## Density of Mg3ZnO4 (P4/mmm) as a function of pressure

This search determines the pressure that gives Mg3ZnO4 (P4/mmm) a density of 4.39 g/cm³ within 0.01 g/cm³. Each run is a PBE calculation in SIESTA. The available settings are limited to 0, 2.5, 5 and 10 GPa.

The first run, at 10 GPa, gives 4.51 g/cm³.

The value so far is too high. Since pressure raises the density, the next setting is 5 GPa, which gives 4.39 g/cm³.

With this result the target of 4.39 g/cm³ is met within the tolerance, after two runs in total.